This search asks which of 13 crystals that contain sulfur has a density of 5.96 g/cm³ to within 0.20 g/cm³. Candidates are calculated one by one with PET-OMat-S, using UPET 0.3.1.

Each candidate's mean atomic mass is available in advance, as listed below.

```
candidate           mean atomic mass (u)
Mg2SeS (Cm)                        39.91
Ca3SeS2 (P-3m1)                    43.89
VTl2CS (P-6m2)                    100.75
Cd3NiS4 (Amm2)                     65.52
Al4SeS3 (Pm)                       35.38
Sn5Te4S (I4/mmm)                  113.60
Pb5Se4S (I4/mmm)                  138.39
Zn3CdTeSe2S (Cmm2)                 78.27
CdSnSeS (R-3m)                     85.54
Cd2SeS (Pmc2_1)                    83.96
NiS (rock salt)                    45.38
Zn5TeSeS3 (R3m)                    62.97
MgZnS2 (Cm)                        38.45
```

For crystals that contain sulfur, earlier results suggest that the mean atomic mass and the density tend to rise together. That helps in choosing which candidate to try.

The search begins with Mg2SeS. Its calculated density is 2.66 g/cm³. We need a higher value, so we choose VTl2CS with its higher mean atomic mass of 100.75 u. It gives 8.20 g/cm³. Linear estimation from the last two results points to a mean atomic mass of about 76.15 u. Next is Zn3CdTeSe2S, closest at 78.27 u, giving 5.07 g/cm³. A straight line through the last two results puts the target at a mean atomic mass of about 84.66 u. Of the crystals left, Cd2SeS comes nearest, at 83.96 u, and gives 4.98 g/cm³. This goes against the rule of thumb, since Cd2SeS moved away from the target. The mean atomic mass is clearly not the only factor, and the search goes on. Since the value is too low, we move to CdSnSeS, which has a higher mean atomic mass (85.54 u). The result is 5.82 g/cm³. This crystal meets the target of 5.96 g/cm³, so the search stops after five runs.